At which share of N replaced by As does the volume per atom of GaInN2 (P-4m2) reach 13.4 Å³, within 0.6 Å³? Calculations with PBEsol in VASP 6.6.1 answer this. The choice is limited to 0, 25, 50, 75 and 100 %, since runs are possible only there.

The first result, at 100 %, is 25.4 Å³.

At the first setting, which lies at one end of those available, the value is too high. It follows that the next candidate is 50 %. This run gives 18.6 Å³.

The target is still further on, so 25 % comes next. It gives 15.8 Å³.

The last two runs, joined by a straight line, point to about 4 %. At 0 %, the nearest available setting, the value is 13.3 Å³.

The result is within the tolerance, and no further run is needed.